Pressure and the lattice parameter a of CuAuIBr (Pmm2)

The question addressed here is at which pressure the lattice parameter a of CuAuIBr (Pmm2) comes to 4.06 Å within 0.01 Å. Calculations with PET-OMAD-S in UPET provide the answer. Calculations are available only at the settings 0, 1.5, 3, 4.5 and 6 GPa.

The search begins at 0 GPa, where the result is 4.21 Å.
The value obtained so far is too high. Since pressure usually shortens the lattice parameters, the next run uses 3 GPa, which gives 4.11 Å.
A linear estimate from the last two results places the target near 4.5 GPa. The closest setting available, 4.5 GPa, yields 4.06 Å.
With the result inside the tolerance, the search is complete after three runs.